**Finding a given effective electron mass among crystals of space group Cm**

Calculations with PBE+D3 in CP2K 2026.2 are used, one candidate at a time, to find which of 16 crystals of space group Cm reaches an effective electron mass of 0.89 mₑ, allowing 0.03 mₑ. Earlier calculations have already provided the minimum direct gap of every candidate, summarised in the table that follows.

| candidate | minimum direct gap (eV) |
|---|---|
| GaInO3 | 1.06 |
| GaAl3N4 | 3.58 |
| AlGa2InS6 | 1.22 |
| MgZn3Te4 | 1.22 |
| Cd4B3SbO10 | 2.67 |
| MgZn3S4 | 2.30 |
| AlGa2InO6 | 1.79 |
| AlGaInAs3 | 0.40 |
| BiSb3S6 | 0.31 |
| Ca4B3SbO10 | 3.42 |
| Cd2SbPS6 | 1.39 |
| MgZnCdO3 | 0.86 |
| Zn2Cd2Te3S | 0.44 |
| MgZnSe2 | 1.72 |
| AlGa3AsP3 | 1.35 |
| MgZn3Se4 | 1.45 |

Within crystals of space group Cm, previous results suggest that a larger minimum direct gap usually comes with a larger effective electron mass, so the minimum direct gap serves as a guide.

1. The search opens with MgZnCdO3, for which the result is 0.18 mₑ.
2. As the result is too low, the search moves to a larger minimum direct gap and takes Ca4B3SbO10 (3.42 eV), which comes out at 0.88 mₑ.

This meets the target of 0.89 mₑ within the tolerance, so this crystal is the match, after two runs.